## Searching crystals of two elements for a chosen density

Which of 11 crystals of two elements has a density of 1.6 g/cm³, to within 0.2 g/cm³? We calculate the density for one candidate at a time, using PBE+D2 in ABINIT 10.8.3.

The mean atomic mass is already known for all the candidates. It is listed below.

```
candidate,structure,mean atomic mass (u)
SiGe,P-3m1,50.36
MgO,rock salt,20.15
InTe,P6_3/mmc,121.21
Li2S,antifluorite,15.31
MoTe2,R3m,117.05
BeSe,wurtzite,43.99
CaS,rock salt,36.07
ZrCl4,P2/c,46.60
Rb2Se,antifluorite,83.30
GaN,rock salt,41.87
GaP,wurtzite,50.35
```

Among crystals of two elements, a higher mean atomic mass has mostly gone with a higher density in earlier results, and this helps us decide what to try next. The search starts with GaN, for which we obtain 7.3 g/cm³. Since the value is too high, we look for a lower mean atomic mass. Li2S has 15.31 u, and its result is 1.6 g/cm³. The result is near enough to 1.6 g/cm³, and this crystal is the one we wanted.